### Adjusting strain along [001] under uniaxial stress to reach a set density of states near the Fermi level in ZrTiCu2 (Cm)

For ZrTiCu2 (Cm), the strain along [001] under uniaxial stress was sought at which the density of states near the Fermi level equalled 1.092 states/eV per atom to within 0.001 states/eV per atom. The runs used LDA in SIESTA. The crystal structures had been relaxed with PBEsol before these calculations. Runs were possible only at the following settings: -0.5, 0, +0.5 and +1 %.

Starting at +1 %, the calculated value was 1.004 states/eV per atom. The first run sat at one end of the range of settings and fell short of the target. With settings left on one side only, 0 % was chosen next. It gave 1.088 states/eV per atom. The direction was right but the distance too short, so -0.5 % was tried next and gave 1.095 states/eV per atom. The workflow stopped without success. Neither -0.5 % nor 0 %, adjacent among the available settings, gave a result within the tolerance, although the target of 1.092 states/eV per atom lay between them. -0.5 % was the closer, giving 1.095 states/eV per atom. A linear estimate put the matching setting at about -0.29 %.